### Looking through crystals of two elements for the target product of resistivity and mean free path

We search 9 crystals of two elements for one with a product of resistivity and mean free path of 12.3 ×10⁻¹⁶ Ω m², give or take 0.2 ×10⁻¹⁶ Ω m², running PBEsol in VASP 6.6.1 for one candidate at a time. For each candidate, the volume per atom is already known from earlier calculations. The table collects these values.

```
candidate    structure  volume per atom (Å³)
LaCu5           P6/mmm                 15.19
SrZn5           P6/mmm                 17.80
AuIr           WC type                 15.53
NbRe3             P2/m                 15.21
MgCu2           P6/mmm                 14.02
YPt2       cubic Laves                 18.22
CaLi3       Cu3Au type                 26.53
HfTi3             Imm2                 17.93
AgPt2           I4/mmm                 15.48
```

Earlier results for crystals of two elements show that those with a larger volume per atom mostly have a larger product of resistivity and mean free path. This guides the choice of candidates.

Starting candidate AgPt2. Result: 6.4 ×10⁻¹⁶ Ω m².

Too low. We pick YPt2 with a larger volume per atom of 18.22 Å³ and obtain 16.9 ×10⁻¹⁶ Ω m².

The linear estimate from the last two results points to a volume per atom near 17.02 Å³. The closest remaining candidate is SrZn5, at 17.80 Å³. Result: 12.2 ×10⁻¹⁶ Ω m².

The result meets the target of 12.3 ×10⁻¹⁶ Ω m², so this crystal is the answer.